To find a crystal with a maximum zone-centre phonon frequency without LO shift of 299.6 cm⁻¹ within 30.0 cm⁻¹ among 14 crystals of space group Imm2, candidates are calculated one after another with GFN1-xTB in tblite 0.8.0.

The search can draw on the mean atomic mass, which is known for every candidate:

| candidate | mean atomic mass (u) |
|---|---|
| Al5AsP4 | 33 |
| Ga3In2As5 | 81 |
| B4PN3 | 15 |
| B5As3N2 | 31 |
| Al5AsP3N | 32 |
| Al5As2P3 | 38 |
| In7As2P3N2 | 77 |
| Al7As2P3N2 | 33 |
| Si3Ge4Sn2C | 62 |
| B5As2N3 | 25 |
| In7P6N | 72 |
| Al2In3P5 | 55 |
| Ga5As4N | 66 |
| TaMo3Se8 | 92 |

For crystals of space group Imm2, earlier results link a higher mean atomic mass with a lower maximum zone-centre phonon frequency without LO shift in most cases, which indicates where to look next.

For Al5As2P3, the first candidate, the result is 417.2 cm⁻¹. With the result above the target, the search moves to a higher mean atomic mass and takes Si3Ge4Sn2C (62 u), which gives 460.9 cm⁻¹. With Si3Ge4Sn2C, the result moved the wrong way, a sign that the mean atomic mass does not determine everything. The search proceeds nonetheless. Since the result exceeds the target, the next choice is In7P6N, whose mean atomic mass of 72 u is higher. It yields 406.9 cm⁻¹. From a linear estimate, the target should correspond to a mean atomic mass of about 92 u. Next is TaMo3Se8, whose mean atomic mass of 92 u is nearest to that, giving 289.1 cm⁻¹. This is the crystal sought, and the search ends.